**Finding the right pressure for a target density of BaTiO3 (cubic perovskite)**

The question here: at what pressure does the density of BaTiO3 (cubic perovskite) reach 6.19 g/cm³, within 0.01 g/cm³? We answer it with rigid-ion Morse calculations in LAMMPS. Keep in mind that the runs are limited to 0, 1.5, 3 and 4.5 GPa.

A first run at 0 GPa comes out at 6.04 g/cm³. So far the result is too low. We know that pressure raises the density. That points us to 3 GPa, and this run gives 6.15 g/cm³. Going by a straight line through the two latest runs, the target sits at about 4.1 GPa. We run at 4.5 GPa and obtain 6.20 g/cm³. That is within the tolerance, so the search ends here after three runs.

Here are all of these runs together, in the order in which we did them.

| pressure (GPa) | density (g/cm³) |
|---|---|
| 0 | 6.04 |
| 3 | 6.15 |
| 4.5 | 6.20 |